### Finding the pressure that gives LiZnAuSn (F-43m) a chosen change in volume per atom

For LiZnAuSn (F-43m), what pressure gives a change in volume per atom of -6.2 % within 0.2 %? Calculations with PBEsol, done in GPAW 26.7.0, will tell us. The calculations can only be run at the following settings: 1.5, 3, 4.5 and 6 GPa.

The first run, at 3 GPa, gives -3.4 %.

That is higher than we want. One run alone does not show which way the setting should change, so a second run follows at 6 GPa, giving -6.2 %. That is close enough to the target of -6.2 %, and no further runs were needed. In total the search took two runs.